**Finding the biaxial strain in the (0001) plane that gives V2WN3 (P3) the wanted mean nearest-neighbour distance**

Calculations with the chgnet package at the CHGNet 0.3.0 level are employed to determine the biaxial strain in the (0001) plane at which the mean nearest-neighbour distance of V2WN3 (P3) equals 1.9973 Å within 0.0020 Å. Only the settings -1, 0, +1 and +2 % are accessible to the calculations, which restricts the comparison to these points.

Starting at 0 %, one obtains 1.9886 Å. The result so far was too low, and since stretching a crystal usually moves its atoms apart, the next run used +1 %, which gave 1.9938 Å. A linear estimate based on the two latest runs gives roughly +1.7 %, and the calculation at the closest available setting, +2 %, returns 2.0030 Å. No available setting satisfies the target of 1.9973 Å. The results for the adjacent settings +1 % and +2 % lie on either side of it without coming within the tolerance, and the nearer of them, +1 %, gives 1.9938 Å. Interpolating linearly between the two suggests that the target would be reached at about +1.4 %.